Among 13 crystals of space group Fm-3m, a crystal is sought whose band gap equals 1.708 eV to within 0.200 eV. Candidates are calculated one after the other with TPSS in VASP.

Earlier calculations provide the formation energy for each candidate, as given in the following table.

| candidate | formation energy (eV/atom) |
|---|---|
| Rb2AlAuF6 | -2.5788 |
| K2PtBr6 | -1.0645 |
| Rb2KAlF6 | -3.1792 |
| Ba2AlOsS6 | -1.0149 |
| HfTiPb2O6 | -2.4938 |
| Sr2HfGeO6 | -2.9070 |
| InAu3 | -0.0963 |
| Au3Sn | -0.0623 |
| Cs2CdHgCl6 | -1.3491 |
| K2PtCl6 | -1.2257 |
| Ba2AlOsSe6 | -0.8522 |
| AuW3 | 0.5636 |
| Au3Si | 0.1587 |

Earlier results for crystals of space group Fm-3m show that those with a higher formation energy mostly have a smaller band gap. This guides the choice of candidates.

1. The search begins with Ba2AlOsS6, which gives 0.000 eV.
2. As the value falls short of the target, the next candidate is chosen with a lower formation energy. This is HfTiPb2O6 (-2.4938 eV/atom), which yields 2.463 eV.
3. Since the value is too high, a candidate with a higher formation energy follows, namely K2PtCl6 with -1.2257 eV/atom. The calculation gives 2.065 eV.
4. With the value too high, K2PtBr6 is chosen next for its higher formation energy of -1.0645 eV/atom. Its result is 1.370 eV.

The search ends here without a match. Taken together with the guiding rule, the results so far place the formation energy of the wanted crystal between -1.2257 eV/atom and -1.0645 eV/atom, yet none of the untried candidates falls in this interval. The closest result, obtained after four runs, was that of K2PtBr6, at 1.370 eV.